Calculations with AM05 in SIESTA 5.4.2 are used to find the pressure at which the volume per atom of AlGa2AsP2 (P3m1) comes to 20.207 Å³, to within 0.080 Å³. Calculations are available only at 0, 2, 4 and 6 GPa.

At 0 GPa, the starting point, the calculation gives 21.437 Å³. Pressure lowers the volume per atom, as is known. As the value so far is too high, the search continues with 4 GPa, which produces 20.437 Å³.

The direction of the last step was correct, but its size was not sufficient. A run further on, at 6 GPa, yields 20.018 Å³. The results for 4 GPa and 6 GPa, two neighbouring settings, enclose the target of 20.207 Å³, and no setting between them is available. Neither result is within the tolerance. The closer one is 6 GPa, with 20.018 Å³, and a straight-line estimate reaches the target at about 5.1 GPa.